Among 11 crystals that contain niobium, a crystal is sought whose formation energy lies within 0.040 eV/atom of -0.439 eV/atom. The formation energy is obtained candidate by candidate from r2SCAN calculations in the unnamed code.

The table below records the volume per atom of the candidates, taken from earlier calculations.

| candidate | volume per atom (Å³) |
|---|---|
| ZrHfNbN3 (Imm2) | 11.5 |
| Zr2Nb2CN (P4mm) | 15.2 |
| Nb6C5N (C2/m) | 11.2 |
| ZrNbMo2 (P2/m) | 17.5 |
| TaNb7C2N2 (Pm) | 13.9 |
| TiNbRhMo (F-43m) | 15.7 |
| NbMoAs4 (P2/c) | 17.6 |
| HfNbN (P4/nmm) | 14.1 |
| TaNb2C3 (Amm2) | 11.6 |
| TiNb3N4 (Imm2) | 10.6 |
| TiNbCN (Pmm2) | 10.8 |

Earlier results for crystals that contain niobium show that those with a larger volume per atom mostly have a higher formation energy, and this guides the choice of candidates.

The first candidate is Nb6C5N, whose formation energy comes out as -0.786 eV/atom.

The result lies below the target. Accordingly, TaNb7C2N2 was selected, whose volume per atom of 13.9 Å³ is larger. Its calculation yielded -0.789 eV/atom.

Contrary to the guiding tendency, TaNb7C2N2 led away from the target, which suggests that factors other than volume per atom play a part. Further candidates are examined below. As the value is too low, the search moved to a larger volume per atom, taking TiNbRhMo (15.7 Å³). The outcome was -0.445 eV/atom.

This identifies the crystal sought, and no further candidates need to be examined.